This study searches 10 crystals of space group P4mm for a formation energy of -0.8167 eV/atom within 0.1000 eV/atom. Each candidate is evaluated in turn with r2SCAN as implemented in VASP. For each candidate, the mean nearest-neighbour distance is already available from earlier calculations and is reported below.

| candidate | mean nearest-neighbour distance (Å) |
|---|---|
| MgHfO3 | 2.01 |
| Nb2Cr2CN | 2.07 |
| Ca2LaGeP | 2.80 |
| Al3NiPtRh | 2.54 |
| CaNbNO2 | 2.01 |
| YScAl2N4 | 1.99 |
| NaPb2BiO6 | 2.14 |
| Ta3W3N4 | 2.19 |
| SrCaZr2O6 | 2.13 |
| PbTiO3 | 1.99 |

For crystals of space group P4mm, earlier data suggest that the formation energy is mostly higher where the mean nearest-neighbour distance is larger, which is used to direct the search. The search starts with Ca2LaGeP, yielding -0.6172 eV/atom. With the value too high, a smaller mean nearest-neighbour distance is sought, and Ta3W3N4 (2.19 Å) is selected. It returns -0.7588 eV/atom. This crystal therefore meets the criterion of -0.8167 eV/atom, and the search concludes after two runs.